Target: a band gap of 2.898 eV, within 0.200 eV, from a pool of 12 crystals that contain tin. Each run covers one candidate, using r2SCAN in VASP.

From earlier calculations, the volume per atom of every candidate is already known:

| candidate | structure | volume per atom (Å³) |
|---|---|---|
| AuSn2Bi2 | C222 | 28.000 |
| Cs2GeSnBr2Cl4 | I4/mmm | 33.367 |
| Ti3Sn | P6_3/mmc | 17.854 |
| SiSn | I-4m2 | 21.552 |
| Zn4Sn4SbP7 | P1 | 23.571 |
| BaSnB2O6 | R-3 | 13.023 |
| SiSn | zinc blende | 27.206 |
| Si7Sn | Pmm2 | 21.663 |
| TiSnPb2O6 | I4mm | 13.045 |
| Nb6AlSn | Pm-3 | 17.994 |
| Ca4SnPbO8 | P2/m | 13.515 |
| Si4GeSnO12 | C2 | 13.474 |

Guiding the search is a trend seen earlier in crystals that contain tin, whose members with a larger volume per atom mostly show a smaller band gap.

We start with SiSn (I-4m2), which gives 0.000 eV. The value lies below the target. Next is BaSnB2O6, whose volume per atom of 13.023 Å³ is smaller, and it gives 4.530 eV. A straight line through the last two results puts the target at a volume per atom of about 16.096 Å³. Of the candidates left, Ti3Sn comes nearest with 17.854 Å³, and it gives 0.000 eV. A linear estimate based on the last two results gives a volume per atom of about 14.763 Å³. Of the remaining crystals, Ca4SnPbO8 is closest at 13.515 Å³, and its result is 2.467 eV. With the result too low, we turn to TiSnPb2O6, which has a smaller volume per atom (13.045 Å³). Result: 2.941 eV. This crystal is the one sought, so the search ends after five runs.